This search covers 13 crystals of space group C2/m. It looks for a band gap of 2.48 eV, within 0.10 eV. Each run is a PBE calculation in SIESTA for a single candidate. The calculations used structures relaxed earlier with LDA. The candidates and their known mean atomic masses are as follows.

```
candidate   mean atomic mass (u)
YScInN3                    48.45
ScGaInN3                   45.25
Nb2W3Mo2                  132.75
Nb2W2Mo                   129.89
Ti5WC6                     41.27
Sc2AlIn3N6                 45.45
AlCu                       45.26
Ga2O3                      37.49
Mg3Zn2O5                   28.37
NiRu                       79.88
Sr3Ca2O5                   42.30
Co3Ni2Si10                 38.34
ScAlInN3                   38.13
```

The choice of candidates relies on earlier results for crystals of space group C2/m. There, the band gap mostly falls as the mean atomic mass rises. Those with a higher mean atomic mass mostly have a smaller band gap.

Ti5WC6 is calculated first. It gives 0.00 eV. The value lies below the target. So the next candidate should have a lower mean atomic mass. Mg3Zn2O5 is chosen, at 28.37 u. Its result is 2.89 eV. A straight line through the last two results puts the target at a mean atomic mass of about 30.20 u. Among those left, Ga2O3 comes nearest, at 37.49 u. It gives 2.45 eV. This crystal is the one sought. The search ends after three runs.